At which biaxial strain in the plane normal to [001] does the volume per atom of InN (wurtzite) reach 14.97 Å³, within 0.06 Å³? Calculations with PBEsol in the unnamed code answer this. Sampling is restricted to -2.49, -1.72, -1.12, -0.79, 0 and +3.68 %, with nothing in between.

A first calculation at 0 % returns 15.48 Å³. So far the result is too high. Because stretching a crystal usually gives it more volume, the search turns to -1.12 %. The run there gives 15.26 Å³.

A straight line through the last two runs reaches the target at about -2.60 %. The nearest available setting, -2.49 %, gives 15.00 Å³. This falls within the tolerance, so the search for 14.97 Å³ ends with three runs.